We seek the biaxial strain in the (010) plane at which the effective electron mass of W3MoS8 (Imm2) comes to 0.760 mₑ, within 0.007 mₑ. Each run is a calculation with GFN1-xTB in tblite 0.8.0. The settings open to calculation are 0, +0.75, +1.5 and +2.25 %.

The first run, at 0 %, gives 0.829 mₑ. With the first run at the edge of the range and its value too high, one side of the range is closed. The next run is at +0.75 %. Its value is 0.759 mₑ. The result falls within the tolerance around the target. The search is complete after two runs. An interpolation between the runs places the exact value of 0.760 mₑ near +0.739 %.